The aim is to find, among 13 single layers, a crystal whose electron affinity is 4.14 eV to within 0.10 eV. Candidates were calculated one after another using MS2 in VASP 6.6.1. The crystal structures used here had previously been relaxed with PBEsol. The band gap of each candidate is known from earlier calculations and is listed in the table below.

| candidate | band gap (eV) |
|---|---|
| CaZnBr4 | 3.911 |
| SrPSe3 | 2.821 |
| SrSbSe3 | 1.749 |
| BN | 4.919 |
| Al3BN4 | 3.203 |
| PbO | 2.827 |
| BiSbTe3 | 0.876 |
| Sr2SbPSe6 | 2.139 |
| In2TeS | 1.850 |
| BiSbS3 | 0.905 |
| BiSbSe3 | 0.755 |
| AlN | 3.180 |
| AlBN2 | 3.665 |

For single layers, earlier results indicate that the electron affinity is mostly smaller where the band gap is larger. The choice of candidates follows this tendency.

For AlN, the first candidate, the calculated electron affinity is 2.23 eV.

As the result falls short of the target, the search moves to a smaller band gap. The next candidate, BiSbS3 (0.905 eV), yields 5.06 eV.

Linear estimate from the last two points: target at a band gap of about 1.645 eV. Closest remaining candidate: SrSbSe3, at 1.749 eV. Result: 4.41 eV.

Linear estimate from the last two results: a band gap of about 2.100 eV. The closest remaining candidate is Sr2SbPSe6, at 2.139 eV. It gives 4.16 eV.

Since the value is within the tolerance, this crystal is identified as the one sought, and no further candidates need to be examined.